This search runs through 8 crystals of space group P-3m1 that contain nitrogen one at a time, calculating the density with PET-OMAD-S in UPET 0.3.1, until one gives 5.39 g/cm³ within 0.03 g/cm³.

For each candidate, the mean atomic mass is known in advance. The table lists it.

\begin{tabular}{lr}
\hline
candidate & mean atomic mass (u) \\
\hline
WMo5N6 & 62 \\
SrZn2N2 & 49 \\
ScGaN2 & 36 \\
Ti3CN2 & 31 \\
YScInN3 & 48 \\
AlGa2N3 & 35 \\
YAlInN3 & 45 \\
ScAlInN3 & 38 \\
\hline
\end{tabular}

The choice of the next candidate follows a trend from earlier results for crystals of space group P-3m1 that contain nitrogen: where the mean atomic mass is higher, the density is mostly higher as well.

First, WMo5N6 is calculated. Result: 10.54 g/cm³.

Above target, so the next candidate is Ti3CN2, with a lower mean atomic mass of 31 u. It gives 5.37 g/cm³.

Ti3CN2 meets the target of 5.39 g/cm³ with 5.37 g/cm³, after two runs.